So we have 14 crystals that contain tellurium to pick from. Target minimum direct gap: 3.00 eV, tolerance 0.10 eV. Calculations are r2SCAN in GPAW 26.7.0, one crystal at a time. First, the formation energy of each candidate. These come from earlier calculations.

| candidate | structure | formation energy (eV/atom) |
|---|---|---|
| Zn2BeTeS2 | Imm2 | −0.8110 |
| YAgTeS | Pmm2 | −1.2590 |
| Cd6Te2Se3S | P3m1 | −0.6761 |
| BaMgTe2O7 | Ama2 | −2.0060 |
| Pb4Te2SeS | Pmm2 | −0.5604 |
| TiTeH2O6 | R-3 | −1.4909 |
| Sr3Te2Se | P-6m2 | −2.0551 |
| Sn2Sb2Te3S2 | Cm | −0.1843 |
| MgZnCd2Te4 | Pm | −0.6729 |
| CdCu2SiTe4 | I-42m | −0.2414 |
| Mg4Hg2TeSe5 | P3m1 | −1.0257 |
| GeSn4PbTe6 | C2/m | −0.2427 |
| Zn5HgTe6 | P3m1 | −0.5023 |
| Zn4Te3Se | P-43m | −0.6263 |

Earlier results on crystals that contain tellurium tell us something. Formation energies and minimum direct gaps mostly move in opposite directions there. A higher formation energy points to a smaller minimum direct gap. That guides the search. Start with GeSn4PbTe6. It comes out at 0.34 eV. Below target. Next is BaMgTe2O7, whose formation energy is lower, at −2.0060 eV/atom. We get 2.73 eV. The value is too low, so we move to a lower formation energy. We take Sr3Te2Se (−2.0551 eV/atom) and get 2.91 eV. This crystal fits. The search ends here.